### Lattice parameter a of GaSb (zinc blende) as a function of pressure

For GaSb (zinc blende), the pressure is adjusted until the calculated lattice parameter a lies within 0.0040 Å of 6.0845 Å. All runs use PBEsol in Quantum ESPRESSO. The set of permitted settings is restricted to 0, 0.5, 1 and 2 GPa.

The first run, at 0 GPa, gives 6.1082 Å. Present result: too high. Relevant relation: pressure usually shortens the lattice parameters. Next setting: 1 GPa. Result at 1 GPa: 6.0706 Å. Assuming a straight line through the last two results, the target lies near 0.63 GPa. The run is made at the closest available setting, 0.5 GPa, and gives 6.0850 Å. The tolerance is met, and no further runs are needed. The search took three runs.